Here the goal is a minimum direct gap of 0.9 eV, to within 0.1 eV, among 11 crystals of space group Pmm2 that contain oxygen. I did the calculations one by one with PBEsol in VASP 6.6.1.

I collected the formation energy of the candidates from earlier calculations in this table:

```
candidate  formation energy (eV/atom)
ZrTiSn2O6                       -2.45
Ca2HfSnO6                       -2.82
WGeO5                           -1.74
TiPbSO2                         -1.83
KHf2BiO6                        -2.79
ScTi2AuO6                       -2.50
Ca2ZrSnO6                       -2.76
Zr2HfSiO8                       -3.09
SrCaZr2O6                       -3.33
Ca2TiSnO6                       -2.72
SrTaNO2                         -2.46
```

In earlier results for crystals of space group Pmm2 that contain oxygen, the ones with a higher formation energy mostly had a smaller minimum direct gap, which is what I used here.

I began with Ca2TiSnO6. Its minimum direct gap comes out at 3.3 eV. Since the value is too high, the next choice is WGeO5, whose formation energy is higher at -1.74 eV/atom. The result is 0.5 eV. A linear estimate from the last two results gives a formation energy of roughly -1.88 eV/atom, so I went with TiPbSO2 (-1.83 eV/atom), the closest left, and got 0.9 eV. That matches 0.9 eV, so this is the crystal I was after, found in three runs.